**Screening of crystals of three elements by effective hole mass**

An effective hole mass of 0.225 mₑ, within 0.020 mₑ, was sought among 11 crystals of three elements by calculating one candidate at a time with r2SCAN in VASP 6.6.1.

The following table gives the band gap of the candidates, taken from earlier calculations.

| candidate | structure | band gap (eV) |
|---|---|---|
| HfSnS4 | Pc | 0.7 |
| Pb5Te4S | I4/mmm | 0.7 |
| Ga3AsP2 | Cm | 1.5 |
| Mg5HgS6 | P3m1 | 1.8 |
| NaBeBi | P6_3/mmc | 1.1 |
| AgPbI3 | Cmcm | 1.9 |
| GaInN2 | P-4m2 | 0.6 |
| CsRbH2 | P4/mmm | 2.5 |
| CsAuSe | Cmcm | 2.1 |
| MgSnO2 | Pmmn | 2.0 |
| Ga2In3P5 | I-4m2 | 1.3 |

Earlier results for crystals of three elements show that those with a larger band gap mostly have a larger effective hole mass. This relation was used to guide the choice of candidates.

The first candidate is Mg5HgS6, whose effective hole mass was calculated as 0.548 mₑ.

A crystal with a smaller band gap was needed after this high value, and NaBeBi, at 1.1 eV, was calculated, giving 0.184 mₑ.

Drawing a straight line through the last two results gives a band gap of about 1.2 eV. Calculation of Ga2In3P5, the nearest remaining candidate at 1.3 eV, yielded 0.203 mₑ.

A straight line through the last two results indicates a band gap near 1.5 eV. Among those left, Ga3AsP2 (1.5 eV) is nearest and gave 0.238 mₑ.

The search was accordingly concluded, this crystal being the one that was looked for.